Calculations with r2SCAN in the unnamed plane-wave code are made one candidate at a time to find which of 12 crystals that contain iron has a volume per atom of 18.60 Å³, within 0.30 Å³.

The candidates and their known mean atomic mass are as follows.

\begin{tabular}{lrr}
\hline
candidate & structure & mean atomic mass (u) \\
\hline
BaSr2Fe3O9 & P-3m1 & 41.6 \\
MnAlFe2 & Heusler & 48.4 \\
La2ScFeO6 & R-3 & 47.5 \\
In5Fe6Pb & Immm & 93.0 \\
Zr2Fe & I4/mcm & 79.4 \\
FeCu3Se2S2 & P-42m & 58.6 \\
Fe2CoPt5 & I4/mmm & 143.3 \\
Fe2Co3Cu3 & P4mm & 59.9 \\
V2FeMo & Heusler & 63.4 \\
LiFeP & P4/nmm & 31.3 \\
FePd4Pt3 & I4/mmm & 133.3 \\
Fe2NiSn & F-43m & 72.3 \\
\hline
\end{tabular}

Among crystals that contain iron, those with a higher mean atomic mass have mostly had a larger volume per atom in earlier results, and the search uses this as a guide.

The search starts with LiFeP, which gives 13.13 Å³.

Too low. Moving to a higher mean atomic mass, the next candidate is In5Fe6Pb (93.0 u), with a result of 18.80 Å³.

In5Fe6Pb meets the target with 18.80 Å³, after two runs.